For ScTi6Nb (P-6m2), the shear strain between [1-100] and [0001] is varied until the mean nearest-neighbour distance comes to 2.8559 Å within 0.0020 Å, with each run calculated by PBEsol in Quantum ESPRESSO. For now, the runs are limited to the settings 0, +1.5, +3 and +4.5 %.

Starting at +4.5 %, the calculation gives 2.8223 Å. Too low at the extreme setting means the remaining settings are all on one side. The next run uses +3 % and returns 2.8416 Å. The linear estimate through the last two points is about +1.9 %. At +1.5 %, the nearest setting available, the result is 2.8567 Å. This lies within the tolerance, so the search ends here.

The table below lists every run described above, in the order in which it was made.

| strain (%) | mean nearest-neighbour distance (Å) |
|---|---|
| 4.5 | 2.8223 |
| 3 | 2.8416 |
| 1.5 | 2.8567 |